We search 10 crystals that contain aluminium for one with a bulk modulus of 73 GPa, within 5 GPa, and calculate each candidate in turn with PET-OMAD-S in UPET.

Earlier calculations give the volume per atom for every candidate, as the following table shows.

| candidate | structure | volume per atom (Å³) |
|---|---|---|
| AlGaIn5BP8 | Pm | 22.07 |
| YAlInN3 | C2/m | 11.95 |
| Y2AlGa3N6 | Cm | 13.04 |
| Ti2AlB6 | R-3m | 8.40 |
| YSc2AlN4 | Pm | 13.36 |
| AlIn2As3 | I-4m2 | 26.32 |
| Zr2Al3Tl3 | P-4m2 | 20.19 |
| Al5Cd | P2/m | 17.23 |
| AlGa4In3Sb8 | Pm | 30.82 |
| TiTaAl2 | P4/mmm | 15.95 |

The choice of candidates follows earlier results for crystals that contain aluminium, in which those with a larger volume per atom mostly show a lower bulk modulus. First comes Ti2AlB6, with a result of 228 GPa. This is too high, so we move to a crystal with a larger volume per atom: AlIn2As3, with 26.32 Å³. It gives 58 GPa. From the last two points, a straight line gave about 24.74 Å³ for the volume per atom at the target. AlGaIn5BP8, with 22.07 Å³, was nearest among those left and gave 73 GPa. So this crystal is the one we look for, found after three runs.